The question was at which biaxial strain in the (001) plane the mean nearest-neighbour distance of NiPtGe2 (Pmc2_1) came to 2.422 Å, within 0.001 Å. This was answered by PBEsol calculations in CP2K. Settings available for the runs: 0, +1.2, +2.4 and +3.6 %. Nothing in between could be run.

Started at 0 %. Result: 2.413 Å. Since the value was too low and stretching a crystal usually moves its atoms apart, the setting was moved to +1.2 %. That run gave 2.417 Å.

The last two results, joined by a straight line, put the target near +2.7 %. The next run was at +2.4 %, the closest available, and gave 2.422 Å. The result lay within the tolerance, so the search stopped there.